Problem: which of 16 films that contain oxygen has an ionisation energy of 4.1 eV, within 0.2 eV? The ionisation energy is calculated with WC in Quantum ESPRESSO 7.5, one candidate at a time. The structures used here are those relaxed with PBEsol.

Earlier calculations give the band gap for each candidate, as listed below.

| candidate | crystal structure | film | band gap (eV) |
|---|---|---|---|
| YCuSO(11-20) | R3m | 9.5 Å | 1.62 |
| SiO2(110) | rutile | 11.8 Å | 3.93 |
| Pb3C3S2O7(010) | – | 8 Å, S at the surface | 2.21 |
| Sc2TiSiO7(010) | Cm | 13.0 Å | 3.83 |
| ZrO2(110) | – | 7 Å, Zr at the surface | 3.26 |
| In2O3(0001) | R-3c | 9.7 Å | 1.45 |
| La2Zn2SbPO2(100) | – | 8 Å, P at the surface | 0.60 |
| Ba2PbO4(001) | I4/mmm | 19.9 Å | 1.33 |
| Y3P3Se2O10(100) | – | 10 Å, Se at the surface | 1.89 |
| HfTiO4(100) | C2/m | 12.1 Å | 3.10 |
| SnSiO4(010) | Cmmm | 12.9 Å | 1.50 |
| YNbO4(001) | P2/c | 10.5 Å | 3.51 |
| La2Zn2BiSbO2(100) | – | 8 Å, Bi at the surface | 0.24 |
| SiGeN2O(010) | Cm | 8.9 Å | 1.96 |
| SrHfO3(100) | I4/mcm | 11.4 Å | 3.97 |
| Y2Si2O7(110) | C2/m | 16.1 Å | 4.31 |

For films that contain oxygen, earlier results indicate that the ionisation energy is mostly higher where the band gap is larger. The choice of candidates follows this trend. We start with In2O3(0001). The result is 6.6 eV. To lower the result, La2Zn2BiSbO2(100) is taken next, with a smaller band gap of 0.24 eV. It gives 2.8 eV. A straight line through the last two results puts the target at a band gap of about 0.65 eV. Of the remaining candidates, La2Zn2SbPO2(100) comes nearest (0.60 eV). It gives 2.8 eV. Too low, so a larger band gap is chosen: Ba2PbO4(001), at 1.33 eV. Result: 4.0 eV. The result is within the tolerance, so this is the crystal that was looked for.